Task: among 12 crystals that contain gallium, find one with a minimum direct gap of 7.5 eV ± 0.2 eV. Each candidate is calculated separately with HSE06 in VASP. All crystal structures had been relaxed with PBEsol before these calculations.

The candidates and their known mean atomic mass:

```
candidate   structure  mean atomic mass (u)
BaLi3GaTe4      P-43m                  82.0
Ga4InSbP4         R3m                  63.9
GaF3             R-3c                  31.7
Ga2InSbAs2      I-4m2                  87.6
ScAlGaInO6         R3                  35.2
GaIn2As2P       I-4m2                  80.0
Ga3P2N           Imm2                  47.5
GaAlP2         Pmc2_1                  39.7
Ga2AgAuS4      P222_1                  71.6
Ga4SbAs2P       I-42m                  72.7
Al2GaAs2P        P3m1                  50.8
YGaN2            R-3m                  46.7
```

In earlier results for crystals that contain gallium, mean atomic masses and minimum direct gaps mostly move in opposite directions: a higher mean atomic mass, a smaller minimum direct gap. The selection follows this trend.

The first candidate is Ga4SbAs2P, with a minimum direct gap of 1.4 eV. The result is below the target. We move to a lower mean atomic mass and take ScAlGaInO6 (35.2 u), which gives 4.8 eV. Since that is too low, GaF3, with a lower mean atomic mass of 31.7 u, is next. Result: 7.6 eV. That is the crystal sought. Search complete after three runs.